I searched 14 crystals of space group Imm2 that contain phosphorus for a Debye temperature of 300 K, allowing 20 K either way, calculating one candidate at a time with PET-OMAD-S in UPET.

For reference, this table shows the volume per atom of each candidate from earlier calculations.

```json
[
  {"candidate": "Al2BP3", "volume per atom (Å³)": 17.137},
  {"candidate": "Al2BAsP2", "volume per atom (Å³)": 17.932},
  {"candidate": "Al3AsPN", "volume per atom (Å³)": 17.081},
  {"candidate": "Al3PN2", "volume per atom (Å³)": 13.078},
  {"candidate": "Ga3SbAsP", "volume per atom (Å³)": 23.567},
  {"candidate": "Al2In3Sb3P2", "volume per atom (Å³)": 28.274},
  {"candidate": "Ga2InP3", "volume per atom (Å³)": 21.755},
  {"candidate": "B3PN2", "volume per atom (Å³)": 7.625},
  {"candidate": "Ga2In3As4P", "volume per atom (Å³)": 25.393},
  {"candidate": "B3SbAsP", "volume per atom (Å³)": 14.157},
  {"candidate": "Al2GaP2N", "volume per atom (Å³)": 16.712},
  {"candidate": "Ga5Bi3P2", "volume per atom (Å³)": 26.284},
  {"candidate": "Ga3Sb2P", "volume per atom (Å³)": 25.318},
  {"candidate": "Ga3AsPN", "volume per atom (Å³)": 17.552}
]
```

For crystals of space group Imm2 that contain phosphorus, the earlier data suggest a pattern: the volume per atom and the Debye temperature mostly move in opposite directions. So when I needed a lower Debye temperature, I looked at candidates with a larger volume per atom.

The first candidate was Al2In3Sb3P2. Its Debye temperature came out as 237 K. That is too low, so I moved to a crystal with a smaller volume per atom: Ga5Bi3P2, at 26.284 Å³. It gave 217 K. Against the rule of thumb, Ga5Bi3P2 took the value further from the target. The volume per atom evidently does not decide everything, but I continued the search. To bring the value up, I turned to a crystal with a smaller volume per atom. That was Ga3Sb2P, at 25.318 Å³, which gave 278 K. Too low. I picked Ga3SbAsP next, with a smaller volume per atom of 23.567 Å³, and obtained 302 K. That matches the target of 300 K within the tolerance, which makes this crystal the one sought. The search took four runs.